I search for the share of S replaced by Se that gives NaCu4S4 (P-3m1) a maximum zone-centre vibration frequency of 338.0 cm⁻¹ (tolerance 5.0 cm⁻¹), calculating with PET-OMat-S in UPET. The settings available to me are 25, 50, 75 and 100 %, and no others.

Run 1, at 50 %, gives 323.8 cm⁻¹.

Too low, and the direction is unknown after one run. Second run at 75 %: 321.1 cm⁻¹.

Moving this way makes it worse, so the next run is at 25 % instead. Result: 335.1 cm⁻¹.

This is close enough to 338.0 cm⁻¹, and the search ends.

Table of all runs so far, in the order made:

```
share replaced (%)  max. vibration at Γ (cm⁻¹)
50                                       323.8
75                                       321.1
25                                       335.1
```